For CdTe (zinc blende), the share of Te replaced by S is sought at which the heat capacity at 300 K comes to 23.6 J/(K·mol of atoms) (within 0.1 J/(K·mol of atoms)). The runs use PET-OMAD-S in UPET. The accessible settings are limited to 25, 50, 75 and 100 %.

At 100 % the first run gives 23.2 J/(K·mol of atoms). Since the first run sat at one end of the range and came out too low, only the settings on the opposite side are left. 50 % is next and gives 23.9 J/(K·mol of atoms). Drawing a straight line through the last two results puts the target near 71 %. The run at 75 %, the nearest setting, gives 23.6 J/(K·mol of atoms). This lies within the tolerance of the target, so no further run is needed. Total: three runs.